This search seeks the biaxial strain in the (0001) plane at which the density of Hf (hcp) equals 13.11 g/cm³ within 0.04 g/cm³, computed with PBE in CP2K 2026.2. Calculations are available only at -2, -1, 0, +1 and +2 %.

A first calculation at +1 % yields 12.93 g/cm³.

The result so far is too low. Given that stretching a crystal usually lowers its density, 0 % is run next and yields 13.11 g/cm³. The result lies within tolerance, so the search stops after two runs.